### Which of the crystals of space group R3m meets a set formation energy

The target was a formation energy of -1.66 eV/atom, within 0.05 eV/atom, among 9 crystals of space group R3m. Calculations used SevenNet-l3i5 in SevenNet, one candidate at a time. Each candidate's mean atomic mass was available in advance and is tabulated here.

| candidate | mean atomic mass (u) |
|---|---|
| Sb5As3 | 104 |
| Zr5AlSiC3 | 55 |
| Zn5Te4S | 87 |
| ZnAlAuO4 | 50 |
| ZrNb2Co7Mo3 | 75 |
| Ga2CO | 42 |
| SiGe3 | 61 |
| MgZn3SnO6 | 40 |
| YTaCu8Ag2 | 83 |

The choice of candidates followed a trend seen in earlier results for crystals of space group R3m: where the mean atomic mass was higher, the formation energy was mostly higher as well.

For Zr5AlSiC3, the first candidate, the result was -0.78 eV/atom. The result lay above the target. The next candidate, MgZn3SnO6, had a lower mean atomic mass (40 u) and gave -1.63 eV/atom. This was the crystal sought, and the search for -1.66 eV/atom ended after two runs.